Calculations with PBE in the unnamed code were used to find the pressure that brings the change in volume per atom of Fe2NiRu (P4/mmm) to −4.1 % within 0.3 %. The computed settings are restricted to 5, 10, 15 and 20 GPa.

A first run was made at 15 GPa. It gives −8.2 %. Since the result falls short of the target and one run does not indicate the direction, a second calculation was made at 10 GPa. It yields −6.4 %. From a straight line through the previous two runs, the target is expected at about 3.6 GPa. The next run was therefore made at 5 GPa and gives −4.2 %. The result agrees with the target of −4.1 % within the tolerance, so no further runs were made.